Finding the pressure that gives LiGa2Ir (Heusler) a target Fermi velocity

We ask at which pressure the Fermi velocity of LiGa2Ir (Heusler) reaches 8.828 ×10⁵ m/s, within 0.020 ×10⁵ m/s, and answer with r2SCAN calculations in VASP. The structures come from a prior relaxation with PBEsol. Runs are available at 0, 3, 6, 9 and 12 GPa and at no other setting.

We start at 12 GPa and obtain 9.220 ×10⁵ m/s.

The opening run at the edge of the range returns a value above the target. That leaves settings on one side only, and 9 GPa comes next, with a result of 9.115 ×10⁵ m/s.

From the last two runs, a linear estimate puts the target at about 0.8 GPa. The run at 0 GPa, the nearest available setting, returns 8.758 ×10⁵ m/s.

The linear estimate from the last two runs points to about 1.8 GPa, so we run at 3 GPa, the closest available setting. It yields 8.879 ×10⁵ m/s.

Settings 0 GPa and 3 GPa are neighbours, and their results enclose the target of 8.828 ×10⁵ m/s. Neither result lies within the tolerance, so the search stops without a match. The nearest result belongs to 3 GPa (8.879 ×10⁵ m/s), and a straight line between the two reaches 8.828 ×10⁵ m/s at roughly 1.7 GPa.